The search looks for the share of Sc replaced by In that brings the lattice parameter a of Sc5AlN6 (P2/m) to 5.5498 Å within 0.0080 Å, using r2SCAN calculations in VASP. The available settings are 0, 40, 60, 80 and 100 %. Runs at other settings are not possible.

At 80 %, the first calculation gives 5.5736 Å.

The value is too high. With only one run the direction is unknown, so the next run probes 100 % and gives 5.6074 Å.

From a straight line through the last two results, the target lies near 66 %. At 60 %, the closest available setting, the result is 5.5483 Å.

That is close enough to 5.5498 Å, and no further runs are made.